This entry finds the biaxial strain in the (001) plane at which the minimum direct gap of AlGaO3 (Cm) reaches 3.611 eV, within 0.030 eV. Calculations with optB88-vdW in SIESTA supply each value. Before these calculations, a relaxation with PBEsol fixed the crystal structures. Only the settings -2, -1, 0, +1 and +2 % are available for this search.

A first run at 0 % returns 3.393 eV. This is below the target. One run does not show which way to move, so a second run follows at -2 %. It gives 3.617 eV. This result is close enough to 3.611 eV, and the search ends after two runs.